We next determine the biaxial strain in the (100) plane that gives FeSe2 (Pnnm) a volume per atom of 15.96 Å³, within 0.05 Å³, through a series of PBEsol calculations in CP2K 2026.2. Runs are available at -2.4, -1.2, 0, +1.2 and +2.4 % and at no other settings.

Our first calculation was done at +2.4 %. It yields 16.79 Å³. The value so far is too high. Since stretching a crystal usually gives it more volume, the next run moved to +1.2 %, which gave 16.52 Å³.

The linear estimate based on the last two runs is about -1.3 %. Running at -1.2 %, the nearest setting on offer, gives 15.98 Å³. The result falls within the tolerance, so this setting is the one we keep.